The question here is which of 10 crystals of three elements has an elastic constant C12 of 22 GPa, within 1 GPa. The elastic constant C12 was calculated with HSE06+D3 in VASP 6.6.1, for one candidate at a time.

Below, the candidates are listed together with their mean nearest-neighbour distance from earlier calculations.

| candidate | mean nearest-neighbour distance (Å) |
|---|---|
| TeCO (R3m) | 1.413 |
| SeCO (R3m) | 1.340 |
| ScSiS3 (P-31m) | 2.231 |
| ScSiTe3 (P-31m) | 2.551 |
| CSO (R3m) | 1.290 |
| ScSiSe3 (P-31m) | 2.363 |
| Zr2Se3S (P-3m1) | 2.630 |
| Zr2SeS3 (P-3m1) | 2.577 |
| Al2TeSe (P3m1) | 2.542 |
| Ga2TeSe (P3m1) | 2.506 |

The choice is guided by earlier results for crystals of three elements: those with a larger mean nearest-neighbour distance mostly also have a higher elastic constant C12.

The first candidate is SeCO, whose elastic constant C12 comes out as 3 GPa.

This is below the target, so we turned to Ga2TeSe, whose mean nearest-neighbour distance of 2.506 Å is larger. Its result is 20 GPa.

This is too low, so the next candidate should have a larger mean nearest-neighbour distance. We chose Zr2Se3S, with a mean nearest-neighbour distance of 2.630 Å, which gives 23 GPa.

With this result, the crystal is identified after three runs.